### Tuning the volume per atom of RhRu9 (P-6m2) by biaxial strain in the (0001) plane

The aim here is to find the biaxial strain in the (0001) plane at which the volume per atom of RhRu9 (P-6m2) reaches 13.003 Å³, within 0.030 Å³. The calculations use r2SCAN in VASP 6.6.1. The settings available for the runs were -3, -2, -1 and 0 %, and no others.

Starting with 0 %, we get 13.572 Å³. The value so far is too high. Since stretching a crystal usually gives it more volume, the next setting should lie on the side that corrects this, so we try −1 %, which gives 13.377 Å³. The straight line through the last two points meets the target at roughly −2.9 %. At −3 %, the closest available setting, the result is 12.986 Å³. The result is within the tolerance, so the search is complete after three runs in total.